Using the chgnet package with CHGNet 0.3.0+D3(BJ), the workflow calculates the maximum zone-centre phonon frequency without LO shift of 11 crystals that contain selenium one by one until it finds a value of 293.81 cm⁻¹, within 6.00 cm⁻¹.

Earlier calculations already provide the volume per atom for every candidate, and these values are collected in the following table.

| candidate | structure | volume per atom (Å³) |
|---|---|---|
| GaSe | P-6m2 | 23.79 |
| HfSe2 | CdI2 type | 23.88 |
| WSe2 | P6_3/mmc | 20.04 |
| ZrSe2 | CdI2 type | 25.13 |
| InSe | P-6m2 | 29.10 |
| ZnHgSeS | P3m1 | 24.21 |
| GaCuSe2 | I-42d | 21.61 |
| InSe | R3m | 29.11 |
| MoSe2 | R3m | 19.81 |
| SnSe2 | CdI2 type | 24.58 |
| WMoSe4 | P-6m2 | 19.90 |

Since, among crystals that contain selenium, the maximum zone-centre phonon frequency without LO shift has mostly been lower where the volume per atom is larger, the workflow takes this into account when choosing the next candidate. Beginning with MoSe2, the workflow obtains a maximum zone-centre phonon frequency without LO shift of 307.25 cm⁻¹. Since the result lies above the target, a crystal with a larger volume per atom is taken next: WSe2, at 20.04 Å³, which gives 295.97 cm⁻¹. The result matches the target of 293.81 cm⁻¹ within the tolerance, so the search stops with this crystal.